Calculations with the unnamed plane-wave code at the r2SCAN level were carried out candidate by candidate to find which of 10 crystals that contain magnesium has a minimum direct gap of 4.46 eV within 0.10 eV.

From earlier calculations, the volume per atom is available for all candidates. These values are listed below.

| candidate | structure | volume per atom (Å³) |
|---|---|---|
| Mg2SeS | P3m1 | 24.43 |
| Mg4Te3S | Cm | 30.66 |
| MgSi2SnO7 | C2 | 11.25 |
| Mg6Te5Se | C2/m | 25.35 |
| CsMgF3 | cubic perovskite | 14.75 |
| MgCd5Te6 | P3m1 | 35.05 |
| MgPbTeSe | R3m | 27.75 |
| Mg2CdWO6 | Imm2 | 14.90 |
| Mg8SiGe2Sn | I4/mmm | 22.48 |
| Mg3ZnO4 | P4/mmm | 9.41 |

For crystals that contain magnesium, earlier results indicate that the minimum direct gap is mostly smaller where the volume per atom is larger. We use this to guide the choice.

The search starts with MgCd5Te6, which yields a minimum direct gap of 1.39 eV. As the result is too low, Mg8SiGe2Sn was taken next because of its smaller volume per atom, 22.48 Å³, and it gives 0.36 eV. This result for Mg8SiGe2Sn goes against the rule of thumb, moving away from the target, and so the volume per atom cannot be all that matters. Being too low, this led us to a candidate with a smaller volume per atom, namely Mg3ZnO4 (9.41 Å³), for which the calculation gives 4.40 eV. This matches the target of 4.46 eV within the tolerance, so this crystal is the one in question.